The task is to find, among 15 films that contain chlorine, a crystal whose electron affinity is 4.2 eV within 0.1 eV. Each candidate is computed in turn with PBE0@PBE in GPAW. All geometries come from an earlier relaxation with PBEsol.

Earlier calculations give the following values of band gap for the candidates.

| candidate | crystal structure | film | band gap (eV) |
|---|---|---|---|
| Li4PCl(11-20) | R-3m | 6.3 Å | 2.64 |
| Rb2K3Cl5(010) | C2/m | 5.3 Å | 6.20 |
| K2PtCl6(110) | Fm-3m | 3.4 Å | 4.49 |
| Si3Cl(111) | – | 9 Å, H-capped, Cl at the surface | 2.19 |
| Rb2LiRhCl6(10-10) | P-3m1 | 17.9 Å | 4.13 |
| KAgCl2(001) | – | 11 Å, K at the surface | 3.76 |
| KCl(001) | rock salt | 18.7 Å | 7.06 |
| NaAgCl2(001) | – | 11 Å, Na at the surface | 4.02 |
| Hg2P3Cl(001) | C2/c | 11.2 Å | 1.12 |
| BaCl2(010) | Pnma | 7.0 Å | 7.29 |
| ZnCl2(100) | Pna2_1 | 12.8 Å | 5.52 |
| BaCaH2Cl2(100) | – | 9 Å, Ca at the surface | 5.91 |
| RbBa2PCl2(11-20) | P-6m2 | 8.9 Å | 2.20 |
| RbKCl2(11-20) | R-3m | 9.0 Å | 6.35 |
| BaSrH2Cl2(100) | – | 9 Å, Sr at the surface | 5.89 |

To guide the choice, we use a trend from earlier results for films that contain chlorine: those with a larger band gap mostly have a smaller electron affinity. The first candidate is Li4PCl(11-20), whose electron affinity comes out as 2.2 eV. Too low, then. Next is Hg2P3Cl(001), whose band gap of 1.12 eV is smaller, and it yields 4.6 eV. To bring the result down, the search picks a crystal with a larger band gap: Si3Cl(111) (2.19 eV). It gives 4.2 eV. With this crystal the search ends after three runs.